To determine the biaxial strain in the (001) plane at which GaTlAsP (Pmm2) attains an in-plane stress of -1.442 GPa, within 0.100 GPa, a series of PBEsol calculations was carried out in Quantum ESPRESSO. Only the settings -1.5, -0.75, +0.75 and +1.5 % can be examined, as the runs are restricted to these values.

A first run at +1.5 % produces 1.274 GPa.

Because more stretching needs more tensile stress, a result that is too high points to the side of the range where -0.75 % lies, and the run at that setting gave -0.691 GPa.

According to a linear estimate from the last two runs, the target lies near -1.61 %. At -1.5 %, the nearest setting available, the calculation yields -1.395 GPa.

This is close enough to the target of -1.442 GPa, and the search ended after three runs.